The task is to find the pressure at which ZrHfTi2Si4 (Pmmm) has a lattice parameter b of 4.2137 Å, within 0.0200 Å. I use PET-OMAD-S in UPET for the calculations. Keep in mind that the calculations cover just 0, 3, 6 and 12 GPa. Values in between were not computed.

I start at 0 GPa and get 4.3673 Å.

The value so far is too high. Since pressure usually shortens the lattice parameters, I know which side to search on, and I try 3 GPa next. It gives 4.2882 Å.

By a straight line through the two most recent points, the target lies at about 5.8 GPa. At 6 GPa, the closest setting I can use, I get 4.2151 Å.

This meets the target of 4.2137 Å within the tolerance, and the search stops.